### Determination of the strain along [11-20] under uniaxial stress at which GaIn3Se4 (P3m1) attains a target band gap

The strain along [11-20] under uniaxial stress at which the band gap of GaIn3Se4 (P3m1) reaches 1.681 eV, within 0.009 eV, was sought by calculations at the PBE0@PBE level with GPAW. The crystal structures had been relaxed beforehand with r2SCAN+D3(BJ). Runs are available at -2.4, -1.6, -0.8 and 0 % only.

The starting point was -1.6 %, for which 1.806 eV was found.

With the value above the target and only one run available, a second point was required. At -0.8 %, 1.746 eV was obtained.

A straight line through the last two runs reaches the target at about +0.07 %. The nearest available setting, 0 %, was used next and gave 1.681 eV.

The target of 1.681 eV is thus met within the tolerance, and the search is ended after three runs.